**Tuning the lattice parameter a of FeS (single layer) by share of S replaced by Se**

At which share of S replaced by Se does FeS (single layer) reach a lattice parameter a of 3.5435 Å, within 0.0040 Å? We answer this with PBEsol calculations in VASP. Runs can only be done at 0, 25, 50 and 100 %.

We start at 50 % and obtain 3.5829 Å. The value is above the target. With only one point, the direction is unclear, so we try 100 % and get 3.6202 Å. The result moved away from the target. Going the other way, 25 % gives 3.5653 Å. Going further in the same direction, 0 % returns 3.5434 Å. Since this falls within the tolerance, no further run is needed. By interpolation, the setting for exactly 3.5435 Å is about 0.1 %.

The following table gives each run in turn, from first to last.

```
share replaced (%)   a (Å)
50                  3.5829
100                 3.6202
25                  3.5653
0                   3.5434
```